Which of 9 crystals of space group C2/m that contain selenium has a maximum zone-centre phonon frequency without LO shift of 112.3 cm⁻¹, to within 9.0 cm⁻¹? The maximum zone-centre phonon frequency without LO shift is obtained candidate by candidate from PBE calculations in VASP. The candidates and their previously known mean atomic mass are as follows.

```
candidate  mean atomic mass (u)
Pb5SeS4                  124.32
Mg4ZnSe5                  55.75
Bi4TeSeO4                110.65
Pb5Te4Se                 162.54
Sb4Te3Se3                110.68
LiPSe2                    48.96
Nb2Se5                    82.95
Mg5Te3Se2                 66.23
Pb6Se5S                  139.18
```

Earlier calculations on crystals of space group C2/m that contain selenium indicate that mean atomic mass and maximum zone-centre phonon frequency without LO shift mostly move in opposite directions: a higher mean atomic mass usually accompanies a lower maximum zone-centre phonon frequency without LO shift. The candidates are chosen accordingly.

Calculated first, Mg5Te3Se2 has a maximum zone-centre phonon frequency without LO shift of 221.1 cm⁻¹.

Since the result is too high, Bi4TeSeO4 is chosen next for its higher mean atomic mass (110.65 u). Its calculation yields 400.2 cm⁻¹.

Contrary to the guide, the result for Bi4TeSeO4 lies further from the target. The mean atomic mass alone does not decide the outcome, so the search proceeds. Since the result is too high, Pb5Te4Se is chosen next for its higher mean atomic mass (162.54 u). Its calculation yields 108.6 cm⁻¹.

With its result inside the tolerance, this crystal is the one sought, and no further candidates are examined.